### Finding a crystal with a given density among crystals of space group Fm-3m that contain fluorine

Here the question is which of 14 crystals of space group Fm-3m that contain fluorine reaches a density of 4.309 g/cm³ within 0.080 g/cm³, answered by calculating one candidate at a time with MACE-MPA-0 in MACE 0.3.16.

The table that follows gives the mean atomic mass of each candidate, known in advance.

| candidate | mean atomic mass (u) |
|---|---|
| NaAsF6 | 26 |
| Rb2KAlF6 | 35 |
| Rb2NaFeF6 | 36 |
| Cs2HgMoF6 | 68 |
| K3InF6 | 35 |
| Rb2KCrF6 | 38 |
| NaLi2CrF6 | 20 |
| K2MnAuF6 | 44 |
| KTl2MoF6 | 66 |
| ZrCoF6 | 33 |
| Cs2LiMoF6 | 48 |
| TiCoF6 | 28 |
| Cs2NaFeF6 | 46 |
| K2NaFeF6 | 27 |

Among crystals of space group Fm-3m that contain fluorine, a higher mean atomic mass has mostly gone with a higher density in earlier results, and the choice of candidates follows this trend. For Rb2KCrF6, the first candidate, the result is 3.366 g/cm³. Below target. Next is Cs2LiMoF6, chosen for its higher mean atomic mass (48 u), with the result 4.512 g/cm³. Next, Cs2NaFeF6 is chosen, since its mean atomic mass of 46 u lies nearest to 46 u, where a straight line through the last two results meets the target. It gives 4.231 g/cm³. Hence this crystal is the one being looked for, and no further candidates need to be examined.